Let us find the pressure at which Th2P2SeS (P2_1/m) reaches a change in volume per atom of -2.5 %, to within 0.2 %. We try settings one at a time, calculating each with MACE at the MACE-MPA-0 level. Keep in mind that results can be obtained for 1, 2, 3 and 4 GPa only, so those are the settings we can check.

Run one is at 1 GPa and yields -1.0 %.

We began at one end of the range and got a value above the target. The search can only continue in one direction now. Trying 3 GPa gives -2.8 %.

The results at 1 GPa and 3 GPa lie on either side of the target. A run at 2 GPa, between them, gives -1.9 %.

The search ends without a match. The target of -2.5 % falls between 2 GPa and 3 GPa, two neighbouring settings, and neither is close enough. The better of them is 3 GPa, at -2.8 %. A straight line between their results crosses the target at about 2.7 GPa.

For reference, here are all the runs from this exercise, in the order they were carried out.

```
pressure (GPa)	change in volume (%)
1	-1.0
3	-2.8
2	-1.9
```